### Setting the minimum direct gap of Al2GaInS5O (P1) through the biaxial strain in the (001) plane

The question is at which biaxial strain in the (001) plane the minimum direct gap of Al2GaInS5O (P1) reaches 1.271 eV, within 0.040 eV. It is answered by calculations with PBEsol in VASP. At settings other than -3, -1.5, 0, +1.5 and +3 %, no runs could be done.

The calculation at 0 % serves as a starting point and gives 1.483 eV. The result exceeds the target, and one run alone does not show which way the setting should change. A second run at +1.5 % gives 1.281 eV. The result therefore agrees with the target of 1.271 eV within the tolerance, and no further run is needed.